Using PBE+D3(BJ) in GPAW 26.7.0, we search for the biaxial strain in the (0001) plane that gives GaInTeSe (P-6m2) a density of 5.455 g/cm³, within 0.005 g/cm³. The choice is limited to -0.5, 0, +0.5 and +1 %, because runs were possible only at these settings.

At 0 %, the first calculation gives 5.491 g/cm³. Up to this point the value was too high. It is known that stretching a crystal usually lowers its density, so the search moved to +1 % and obtained 5.418 g/cm³. A linear estimate from the last two runs puts the target at about +0.49 %, so the next run is at +0.5 %, the nearest setting available. It gives 5.454 g/cm³. The result lies close enough to 5.455 g/cm³ to count as a match, and the search stopped here.